Goal: among 16 crystals that contain niobium, find one whose volume per atom is 11.105 Å³ within 0.400 Å³. Calculations use PBEsol in the unnamed code, one crystal at a time.

We already have the mean atomic mass for each crystal, listed below.

```
candidate	mean atomic mass (u)
NbSiC2 (R3m)	36.25
HfNb3CN3 (Amm2)	63.91
NbH2 (fluorite)	31.64
BaCaNb2O6 (P4/mmm)	45.92
NbB2 (I4_1/amd)	38.18
Nb2AlC (R3m)	56.20
ZrNbRuC (P-6m2)	74.30
TaNbMo (I4mm)	123.27
HfNb3N4 (Imm2)	64.15
NaLiNb4O10 (C2/m)	35.10
NbSbO4 (Cmmm)	46.44
NbPtIrRu (P4mm)	145.32
Nb8In (I4/mmm)	95.34
K2NbBiO6 (Pmm2)	47.61
Nb3Sb2 (R-3m)	104.45
Nb3Pt3Si2GeSn (Pm)	111.15
```

Among crystals that contain niobium, mean atomic mass and volume per atom mostly rise together: a higher mean atomic mass tends to mean a larger volume per atom. This guides our choice.

The first candidate is TaNbMo. Its volume per atom comes out as 16.723 Å³. Since the result is too high, the next candidate has a lower mean atomic mass: HfNb3N4, at 64.15 u, giving 10.888 Å³. This crystal is the one we were looking for.